We look for the thickness of a film with (11-20) faces at which the mean nearest-neighbour distance of MgZnSe2 (R3m) equals 2.4414 Å, allowing a tolerance of 0.0008 Å. The answer comes from calculations with SevenNet-l3i5+D3(BJ) in SevenNet 0.13.0. Calculations are available only at the following settings: 6.1, 8.2, 10.2 and 12.2 Å.

Run one is made at 12.2 Å. It gives 2.4580 Å. The search began at one boundary of the settings, where the value proved too high. Moving to the only side left, it tries 10.2 Å and finds 2.4557 Å. The value came closer to the target but did not reach it, so the next run is at 8.2 Å, further along. The result is 2.4501 Å. Since the last step helped but fell short, we move further, to 6.1 Å, where the value is 2.4418 Å. This is within the tolerance, so the search ends here.

The following table gathers the runs from the text above, kept in the order in which they were done.

```
thickness (Å),mean nearest-neighbour distance (Å)
12.2,2.4580
10.2,2.4557
8.2,2.4501
6.1,2.4418
```